### Shear modulus across crystals that contain bismuth: a screening study

Among 8 crystals that contain bismuth, the search is for one with a shear modulus of 36.59 GPa within 2.00 GPa, using MACE-MPA-0 calculations in MACE, one candidate at a time.

The table below lists the formation energy for each candidate, taken from earlier calculations.

| candidate | formation energy (eV/atom) |
|---|---|
| BiSbP2O10 (P-1) | -1.788 |
| Be2GeSnBi4 (I-4) | 0.234 |
| BiSb (P2_1/m) | 0.005 |
| TaBi2SbO8 (Immm) | -1.865 |
| RuBiO3 (R3c) | -1.102 |
| KNb2BiO6 (Pmm2) | -2.218 |
| Bi2Sb2Te5Se (Cm) | -0.238 |
| ScAlGaBiO6 (R3) | -2.475 |

Among crystals that contain bismuth, a higher formation energy has mostly gone with a lower shear modulus in earlier results. The choice of candidates follows this trend.

The first candidate is TaBi2SbO8, with a shear modulus of 59.82 GPa. Too high. Next comes RuBiO3, whose formation energy is higher, at -1.102 eV/atom, and its result is 36.33 GPa. Here the search stops, since this crystal meets the target within the tolerance.